Which of 13 crystals that contain aluminium has a longitudinal speed of sound of 5.0 km/s, within 0.1 km/s? The longitudinal speed of sound is calculated with MACE-MPA-0 in MACE 0.3.16, one candidate at a time. The mean atomic mass of each candidate is already known and is listed below.

\begin{tabular}{lrr}
\hline
candidate & structure & mean atomic mass (u) \\
\hline
AlCo4Ge3 & R3 & 60 \\
Al3Ga5As4P4 & R3m & 53 \\
ScAlGa2O6 & R3 & 31 \\
AlW2 & Fmmm & 132 \\
Nb6AlSnC2 & Fm-3m & 73 \\
NbAl5Ni4 & P4/mmm & 46 \\
Li3AlGaInO6 & Cm & 27 \\
LuTa2AlO8 & P2 & 58 \\
TiAlCo4 & F-43m & 52 \\
Al4Rh3 & Cm & 60 \\
AlP & zinc blende & 29 \\
Al4As3P & Pm & 45 \\
KAl9Co2 & P6/mmm & 33 \\
\hline
\end{tabular}

The choice is guided by earlier results for crystals that contain aluminium, in which a higher mean atomic mass mostly coincides with a lower longitudinal speed of sound. A first calculation for LuTa2AlO8 gives 5.7 km/s. Being above the target, this calls for a higher mean atomic mass. Nb6AlSnC2, at 73 u, gives 5.8 km/s. Contrary to the rule of thumb, Nb6AlSnC2 lies further from the target. The mean atomic mass alone does not decide the result, and the search goes on. Being above the target, this calls for a higher mean atomic mass. AlW2, at 132 u, gives 4.9 km/s. This crystal meets the target of 5.0 km/s within the tolerance, and the search stops.